We have 9 crystals that contain ruthenium and want the one whose net spin moment per atom is 0.35 μB, within 0.02 μB. Each candidate gets its own PBEsol calculation in the unnamed code, one after another.

Here is the mean nearest-neighbour distance for each candidate, taken from earlier calculations:

| candidate | structure | mean nearest-neighbour distance (Å) |
|---|---|---|
| HfRuPb2O6 | P4/mmm | 2.156 |
| Co3Ru4 | R-3m | 2.548 |
| Co3Ni3Ru2 | P-4m2 | 2.500 |
| SrCaRu2O6 | I-42m | 2.065 |
| Pd2IrRuGe2 | P4/nmm | 2.432 |
| Sr2RuPbO6 | P4/mmm | 2.164 |
| Ta2CoRu | P4/mmm | 2.658 |
| SrRuS3 | Imma | 2.460 |
| Co3Ni2Ru | P3m1 | 2.443 |

What guides the choice is a trend in earlier results for crystals that contain ruthenium: where the mean nearest-neighbour distance is larger, the net spin moment per atom is mostly larger too.

Beginning with SrCaRu2O6, we get a net spin moment per atom of 0.31 μB.

We're below the target, so we pick HfRuPb2O6, whose mean nearest-neighbour distance of 2.156 Å is larger. That gives 0.12 μB.

Contrary to the rule of thumb, HfRuPb2O6 ends up further from the target. Clearly more than the mean nearest-neighbour distance matters, but the search continues. Since that is too low, Pd2IrRuGe2, with a larger mean nearest-neighbour distance of 2.432 Å, is next. Result: 0.10 μB.

For Pd2IrRuGe2 the rule of thumb fails, and the result drifts away from the target. So the mean nearest-neighbour distance isn't everything, and we carry on. Since that is too low, Co3Ru4, with a larger mean nearest-neighbour distance of 2.548 Å, is next. Result: 0.35 μB.

So the search stops here, since this crystal is the one we were after, found after four runs.